Calculations with PBEsol in the unnamed plane-wave code are used to find the isotropic strain at which the shortest interatomic distance of TiO2 (rutile) comes to 1.959 Å, within 0.002 Å. The available runs cover 0, +0.6, +1.2, +1.8, +2.4 and +3 % and nothing in between.

At +1.8 %, the first calculation yields 1.967 Å. So far the result is too high, and stretching the lattice lengthens the bonds. That points the search toward +0.6 %, where the value becomes 1.951 Å. Treating the change between the last two runs as linear, we expect the target near +1.20 %. The run at +1.2 %, the nearest available, gives 1.959 Å. This result falls inside the tolerance, and the search stops here.